**A screen of crystals that contain scandium by effective hole mass**

Here the question is which of 9 crystals that contain scandium gives an effective hole mass of 1.4 mₑ. A deviation of 0.1 mₑ is allowed. The effective hole mass is calculated candidate by candidate, using PBE in CP2K. These calculations used fixed structures. They had been relaxed earlier with LDA. For each candidate, the minimum direct gap has already been calculated. The values are collected below.

| candidate | structure | minimum direct gap (eV) |
|---|---|---|
| La3ScO6 | Cm | 3.709 |
| ScZnAlO4 | R3m | 3.420 |
| LuScAlN3 | Imm2 | 1.130 |
| Sc5GaN6 | P-62m | 0.786 |
| LaScAlBiO6 | R3 | 2.853 |
| LuScAl2O6 | I-42m | 3.063 |
| Sc4GaN5 | R-3m | 1.302 |
| La2ScAlO6 | P4/mmm | 2.802 |
| Sc3AlIn2N6 | C2/m | 0.943 |

Earlier results cover crystals that contain scandium. In them, the effective hole mass is mostly larger where the minimum direct gap is larger. This helps decide which candidate to try.

The first candidate is Sc3AlIn2N6. Its effective hole mass comes out at 0.3 mₑ. Too low. The next candidate needs a larger minimum direct gap. That is LaScAlBiO6, at 2.853 eV. Its result is 3.6 mₑ. The last two results define a straight line. That line meets the target at a minimum direct gap near 1.580 eV. So Sc4GaN5 is next, at 1.302 eV. It yields 0.7 mₑ. That is too low. So the next crystal should have a larger minimum direct gap. The choice is La2ScAlO6, with a minimum direct gap of 2.802 eV. It gives 0.8 mₑ. In all, four runs were made. None of them gave the wanted crystal. By the rule that guided the search, its minimum direct gap should be between 2.802 eV and 2.853 eV. No untried candidate has a minimum direct gap in that range. The closest value, 0.8 mₑ, was found for La2ScAlO6.